Which biaxial strain in the (100) plane gives HfPtSe4 (P2/m) the wanted volume per atom

The question was at which biaxial strain in the (100) plane the volume per atom of HfPtSe4 (P2/m) reached 21.616 Å³, within 0.070 Å³. We answered it with PBE+D3(BJ) calculations in VASP. The available settings were -3, -1.5, 0, +1.5 and +3 %. No others could be used.

The first run was at 0 %. It gave 22.395 Å³. Stretching a crystal usually gives it more volume. The value so far was too high, so this fixed the side to search. We ran −3 % and obtained 21.643 Å³. This was within the tolerance. The search stopped.